The aim is to determine at which share of V replaced by W the volume per atom of V (bcc) reaches 15.761 Å³, within 0.100 Å³. This is addressed with calculations at the PBEsol level in VASP. Calculations are available only at 0, 25, 50, 75 and 100 %.

A first calculation at 50 % yields 14.181 Å³.
The value is lower than the target. To establish which way to proceed, a second calculation is performed at 25 %, which yields 13.614 Å³.
The previous step proved to be in the wrong direction. The next run is placed on the other side, at 75 %, and returns 15.012 Å³.
The target has not yet been reached, although the last step went the right way. The next calculation is carried out beyond the previous setting, at 100 %, giving 15.716 Å³.
The result meets the target of 15.761 Å³ within the tolerance, so the search stops after four runs.

A complete list of the runs, in the order in which they were made, is given in the table below.

| share replaced (%) | volume per atom (Å³) |
|---|---|
| 50 | 14.181 |
| 25 | 13.614 |
| 75 | 15.012 |
| 100 | 15.716 |